**Selecting from crystals that contain tin by bulk modulus**

Among 11 crystals that contain tin, we seek a bulk modulus of 49.31 GPa, allowing a deviation of 4.00 GPa. Calculations with SevenNet-0 in SevenNet proceed one candidate at a time.

The starting point is the formation energy of each candidate, which earlier calculations supply as follows.

```
candidate,structure,formation energy (eV/atom)
ZrGe2SnO8,Cmmm,-2.02
CoNiPd4Sn2,Pmmm,-0.33
Si5Sn3,R3,0.31
SnTeO4,Cmmm,-1.27
Mg4SiGeSn2N8,P1,-0.65
BaCaSn2O6,Amm2,-2.19
Ba3ZrSn2O9,P4/mmm,-2.58
In2CuSnO6,P-6m2,-1.26
Li3Ag3Sn2,Pmm2,-0.27
Ge3SnSe4,Cmmm,-0.25
Sr2RuSnO6,P4/mmm,-1.98
```

The choice of the next candidate follows a trend seen in earlier results for crystals that contain tin: a higher formation energy mostly comes with a lower bulk modulus.

We take CoNiPd4Sn2 first and obtain a bulk modulus of 158.25 GPa.

Since the result exceeds the target, the next candidate has a higher formation energy. We take Si5Sn3 (0.31 eV/atom) and find 47.55 GPa.

This is the crystal the search looks for, and the search ends after two runs.